## Matching a set formation energy within a group of crystals of space group F-43m

Task: find which of 12 crystals of space group F-43m has a formation energy of -0.414 eV/atom within 0.100 eV/atom, calculating the formation energy with PBEsol in Quantum ESPRESSO for one candidate at a time. The table lists the mean nearest-neighbour distance of every candidate, as known from earlier calculations.

```
candidate   mean nearest-neighbour distance (Å)
Li2CuSn                                   2.689
TaRuWMo                                   2.714
Sc4ZnCdO8                                 2.073
HfSi5N8                                   1.859
TaAlAgIr                                  2.728
Mg4SiSnO8                                 1.872
MgZnIn4O8                                 2.067
MgSc4CdS8                                 2.495
BaPbSO6                                   1.875
LiMgAuSn                                  2.857
TiCo4Mo                                   2.436
CaTiSnPbO6                                2.118
```

For crystals of space group F-43m, earlier results link a larger mean nearest-neighbour distance mostly to a higher formation energy. The next candidate is picked accordingly.

The first run, for TaRuWMo, gives -0.093 eV/atom.

Too high, hence MgSc4CdS8, with mean nearest-neighbour distance 2.495 Å, which is smaller. It gives -1.724 eV/atom.

By a straight line through the last two results, the target lies at a mean nearest-neighbour distance of about 2.671 Å, so Li2CuSn (2.689 Å) is next: -0.349 eV/atom.

The result meets -0.414 eV/atom within the tolerance, and this crystal is the one looked for.